Calculations with PBEsol, run in Quantum ESPRESSO, are used to find the biaxial strain in the (11-20) plane that brings the mean nearest-neighbour distance of K3Li3AsP (R3m) to 2.7728 Å, allowing 0.0020 Å either way. The choice is limited, as the calculations can be carried out only at -1.5, -0.75, 0, +0.75 and +1.5 %.

The first run, at −1.5 %, gives 2.7368 Å.

Because stretching a crystal usually moves its atoms apart, a value that is too low points towards −0.75 %. Running that setting yields 2.7505 Å.

If the last two results are joined by a straight line, the target lies at about +0.47 %. The nearest setting available, +0.75 %, gives 2.7742 Å.

Close enough to the target of 2.7728 Å, that result ends the search.